The task is to find, among 8 crystals that contain zinc, one with a volume per atom of 17.5 Å³ within 0.5 Å³. Each candidate is calculated in turn with PET-MAD-S 1.6 in UPET 0.3.1. The table gives the known mean atomic mass of the candidates:

```
candidate,mean atomic mass (u)
ZnCdHg2SeS3 (Pmm2),94.3
ZnCd2C3N6 (C2/m),34.2
ZnAl4Pd (R-3m),46.6
ZnSn3Te4 (Pm-3m),116.5
ZnSiCl6 (R-3),38.3
LiZnPS4 (I-4),33.1
TiZnF6 (R-3),28.4
Zn3HgTeSe3 (Cm),95.2
```

Among crystals that contain zinc, a higher mean atomic mass has mostly gone with a larger volume per atom in earlier results, so the search uses this as a guide. Candidate one, ZnCd2C3N6, has a volume per atom of 12.2 Å³. That is too low, so a crystal with a higher mean atomic mass comes next: ZnAl4Pd, with a mean atomic mass of 46.6 u. It gives 17.3 Å³. Here the crystal meets the target of 17.5 Å³, and no further candidates need checking.